Target change in volume per atom 0.921 %, tolerance 0.090 %, among 10 gallium-doped crystals. Calculations one candidate at a time, r2SCAN+SOC in the unnamed code. Distance to the site's neighbours of each candidate, from earlier calculations:

| candidate | crystal structure | defect | mean distance to neighbours (Å) |
|---|---|---|---|
| CaCuO2 | P4/mmm | Ga-doped, cell of 32 atoms | 1.89 |
| CdSe | zinc blende | Ga-doped, cell of 32 atoms | 2.48 |
| TaC | rock salt | Ga-doped, cell of 54 atoms | 2.21 |
| BN | wurtzite | Ga-doped, cell of 72 atoms | 1.79 |
| MgZn3O4 | Pm | Ga-doped, cell of 32 atoms | 1.88 |
| Cu2ZnSnSe4 | I-42m | Ga-doped, cell of 40 atoms | 2.45 |
| ZnGeP2 | I-42d | Ga-doped, cell of 40 atoms | 2.37 |
| HfTiSiC | Pm | Ga-doped, cell of 32 atoms | 2.61 |
| SrCuO2 | P4/mmm | Ga-doped, cell of 32 atoms | 1.92 |
| Mo3Sn | Pm-3n | Ga-doped, cell of 32 atoms | 2.78 |

Earlier results for gallium-doped crystals show that a larger distance to the site's neighbours mostly goes with a smaller change in volume per atom. This guides the choice of the next candidate.

Run 1: Ga-doped CdSe. Result -0.180 %. A smaller distance to the site's neighbours should raise the result. Candidate Ga-doped TaC (2.21 Å) gives -0.197 %. Contrary to the expected trend, Ga-doped TaC ends up further from the target. The distance to the site's neighbours does not account for everything. Since the value is below the target, Ga-doped BN follows, with its smaller distance to the site's neighbours of 1.79 Å. It gives 2.312 %. Linear estimate from the last two results: distance to the site's neighbours about 2.02 Å. Closest remaining candidate Ga-doped SrCuO2 (1.92 Å) gives 0.788 %. Straight-line estimate: distance to the site's neighbours 1.91 Å. Next: Ga-doped CaCuO2, at 1.89 Å. Result 0.868 %. That matches the target within tolerance. The search ends with this crystal.